The aim was to find the thickness of a film with (110) faces for which the net spin moment per atom of AlFe (CsCl type) equals 0.71 μB to within 0.02 μB. To this end, PBE calculations were run with VASP. Only the settings 4.1, 6.1, 8.1 and 10.2 Å can be used for the runs.

The starting point was 6.1 Å, for which 0.81 μB was found. With the value above the target and only one run available, a second point was required. At 10.2 Å, 0.63 μB was obtained. The target falls between the values obtained at 6.1 Å and 10.2 Å. An intermediate run at 8.1 Å gave 0.70 μB. The target of 0.71 μB is thus met within the tolerance, and the search is ended after three runs.